## Locating a crystal with a set effective hole mass among crystals that contain iodine

Objective: an effective hole mass of 0.9 mₑ ± 0.1 mₑ among 13 crystals that contain iodine. Method: PBEsol in VASP, one candidate per run. Starting point: band gap per candidate, from earlier calculations.

| candidate | structure | band gap (eV) |
|---|---|---|
| La2I3Br3 | P-6 | 2.604 |
| CsRbSI3Br3 | R3m | 0.711 |
| K3Mo2IO7 | P6_3/mmc | 2.809 |
| K4SnI6 | Pbam | 2.533 |
| LaSc2S4I | P4/mmm | 0.684 |
| CsAg2IBrCl | Pmmn | 2.120 |
| CsPbIBrCl | Pmmm | 1.278 |
| Rb2SrSnIBr5 | Pmmm | 1.117 |
| CsIF2 | R-3m | 2.489 |
| Hg2IF | I4mm | 1.777 |
| K2LuCuI6 | Fm-3m | 1.337 |
| Rb2CdICl3 | Immm | 2.386 |
| LuCuAsI | P3m1 | 1.075 |

The choice of candidates follows a trend seen earlier for crystals that contain iodine. Where the band gap is larger, the effective hole mass is mostly larger as well.

First candidate: K4SnI6. Calculated effective hole mass: 2.0 mₑ. Too high. Moving to a smaller band gap, Hg2IF (1.777 eV) is calculated and yields 0.7 mₑ. The last two results, joined by a straight line, point to a band gap of roughly 1.893 eV. Next: CsAg2IBrCl (2.120 eV), result 0.9 mₑ. The search ends with CsAg2IBrCl, which gives 0.9 mₑ. Three runs were needed.